**Tuning the mean nearest-neighbour distance of Al2GaAs2P (P3m1) by pressure**

To establish the pressure that gives Al2GaAs2P (P3m1) a mean nearest-neighbour distance of 2.3790 Å, within 0.0030 Å, a series of PBEsol calculations is run in SIESTA. Calculations are available only at 0, 1.5, 3, 4.5 and 6 GPa.

A first calculation at 0 GPa yields 2.4194 Å.

The value obtained so far is too high. Since pressure usually brings the atoms closer together, the next setting is 1.5 GPa, which gives 2.4043 Å.

The last two results, joined by a straight line, point to about 4.0 GPa. The nearest available setting is used, at 4.5 GPa, and gives 2.3774 Å.

This result, 2.3774 Å at 4.5 GPa, lies within the tolerance, and the search is concluded after three runs.

The runs described above are listed below in the order in which they were carried out.

| pressure (GPa) | mean nearest-neighbour distance (Å) |
|---|---|
| 0 | 2.4194 |
| 1.5 | 2.4043 |
| 4.5 | 2.3774 |